We look for the biaxial strain in the (001) plane at which the maximum zone-centre phonon frequency without LO shift of KTaO3 (cubic perovskite) equals 583 cm⁻¹, allowing a tolerance of 6 cm⁻¹. The answer comes from calculations with PET-OMat-S in UPET 0.3.1. The runs were limited to -3, -2, -1 and 0 %, and any answer has to be chosen from among these settings.

At 0 %, the starting point, the result is 508 cm⁻¹. Run one used an extreme setting and fell short of the target. With only one direction left to try, −2 % came next and gave 580 cm⁻¹. That result is close enough to the target of 583 cm⁻¹, and no further runs are needed.